Target transverse speed of sound in crystals of space group Pm-3m

We calculate the transverse speed of sound of 9 crystals of space group Pm-3m one after the other with PET-MAD-S 1.6 in UPET, until a value lies within 0.1 km/s of 1.9 km/s. Earlier calculations give the volume per atom of each candidate, listed below.

```
candidate  volume per atom (Å³)
Mg3BiH3                   21.71
V4N3O                      8.73
Sr3BiN                    28.46
Sn4Te3Se                  31.35
Hf3CdN4                   11.89
Na4BrF3                   16.78
Zr3TaC4                   12.54
Sn3PbSe4                  27.99
Ca4S3O                    21.25
```

For crystals of space group Pm-3m, earlier results indicate that the transverse speed of sound is mostly lower where the volume per atom is larger. The choice of candidates follows this trend.

The first candidate is Hf3CdN4, with a transverse speed of sound of 3.4 km/s. That is too high, so a crystal with a larger volume per atom comes next: Sn3PbSe4, with a volume per atom of 27.99 Å³. It gives 1.9 km/s. This crystal fits the requirement within the tolerance, which completes the search after two runs.